# Tuning the volume per atom of GaFeCo2 (Cmmm) by biaxial strain in the (001) plane

The aim is to find the biaxial strain in the (001) plane at which the volume per atom of GaFeCo2 (Cmmm) reaches 11.473 Å³, within 0.010 Å³. Calculations with PBEsol in GPAW are used to answer this. Calculations are available only at 0, +1, +2 and +3 %, so the question can be answered only for these settings.

For the first run, at 0 %, the value obtained is 11.402 Å³. As the result is too low and stretching a crystal usually gives it more volume, the search moves to +2 %. That run gives 11.570 Å³. A straight line through the last two runs reaches the target at about +0.8 %. The nearest available setting is +1 %, which gives 11.479 Å³. The result is close enough to the target value of 11.473 Å³, so the search ends after three runs.